**Locating a given maximum zone-centre phonon frequency without LO shift among crystals that contain boron**

The question addressed was which of 13 crystals that contain boron would have a maximum zone-centre phonon frequency without LO shift of 579.91 cm⁻¹ with a tolerance of 20.00 cm⁻¹. Calculations with PET-OMAD-S in UPET were performed on one candidate at a time. Earlier calculations had already provided the mean nearest-neighbour distance for each candidate, as shown below.

| candidate | structure | mean nearest-neighbour distance (Å) |
|---|---|---|
| TaNbB2 | P4/mmm | 2.288 |
| B3P2N | Imm2 | 1.714 |
| B4AsPN2 | P-42m | 1.753 |
| In2B2SbP3 | Cmm2 | 2.171 |
| Re3WB8 | Imm2 | 1.949 |
| Al2BP3 | P3m1 | 2.169 |
| In2B3As5 | Imm2 | 2.205 |
| In2B3P5 | Imm2 | 2.098 |
| Sc8AlBN10 | R-3m | 2.160 |
| GaBP2 | R3m | 2.065 |
| Ga3B3Sb4As2 | Cm | 2.276 |
| CaGeBN | P4/nmm | 1.854 |
| GaCuBTe4 | I-4 | 2.376 |

The choice of candidates was guided by earlier results for crystals that contain boron, in which the maximum zone-centre phonon frequency without LO shift was mostly lower where the mean nearest-neighbour distance was larger.

1. The first candidate was In2B3P5, whose maximum zone-centre phonon frequency without LO shift came out as 685.57 cm⁻¹.
2. To lower the result, a candidate with a larger mean nearest-neighbour distance was selected, namely In2B3As5 (2.205 Å). It gave 587.46 cm⁻¹.

The crystal was therefore the one sought, and the search concluded.